The aim here is a maximum zone-centre phonon frequency without LO shift of 189 cm⁻¹ for ZnTe (wurtzite), to within 1 cm⁻¹, by adjusting the biaxial strain in the (0001) plane. Each trial is a calculation with PBEsol in VASP 6.6.1. The calculations can only be carried out at a fixed set of settings, namely -3.6, -2.4, -1.2 and 0 %.

The search opens at 0 %, with a result of 184 cm⁻¹. The first run already used a setting at one end of the available range, and its result came out too low. That leaves only settings on one side to try, so the next run uses -1.2 %. It gives 189 cm⁻¹. With this, the target of 189 cm⁻¹ is met within the tolerance, and no further runs are needed.